**Control of the volume per atom of ZrHf2TiO8 (Cmm2) by the strain along [100] under uniaxial stress**

The aim is to find the strain along [100] under uniaxial stress that brings the volume per atom of ZrHf2TiO8 (Cmm2) to 12.160 Å³ within 0.020 Å³. We calculate this with PBE in VASP. We compute this quantity only at -3, -2, -1 and 0 %.

A first calculation at 0 % gives 12.277 Å³.

The value so far is too high. Since stretching a crystal usually gives it more volume, the next run uses −1 %, which gives 12.192 Å³.

Moving further, to −2 %, gives 12.109 Å³, as the previous step went the right way but stopped short of the target.

The neighbouring settings −2 % and −1 % bracket the target of 12.160 Å³, yet both results lie outside the tolerance. Setting −1 % comes closest at 12.192 Å³. Linear interpolation between the two places the target near −1.4 %.